**Choosing the biaxial strain in the (010) plane at which Sc4AlInFe2 (Pmmm) attains a required strain normal to the plane**

This section looks for the biaxial strain in the (010) plane at which the strain normal to the plane of Sc4AlInFe2 (Pmmm) comes to 1.7 % (to within 0.2 %). The calculations use PBE in VASP 6.6.1. Calculations can be run only at the following settings: -2.4, -1.2, +1.2 and +2.4 %.

The search starts at +2.4 %. The result there is -1.5 %. The current value is too low. It is known that a crystal that is stretched in a plane usually gets thinner across it, so the appropriate next step is +1.2 %, for which the value is -0.8 %.

From the last two runs, a linear estimate places the target near -3.1 %. The run at -2.4 %, the nearest available, yields 1.7 %. This is within the tolerance of the target, and the search is complete.

Below, the runs just described are listed in the order in which they took place.

| strain (%) | normal strain (%) |
|---|---|
| 2.4 | -1.5 |
| 1.2 | -0.8 |
| -2.4 | 1.7 |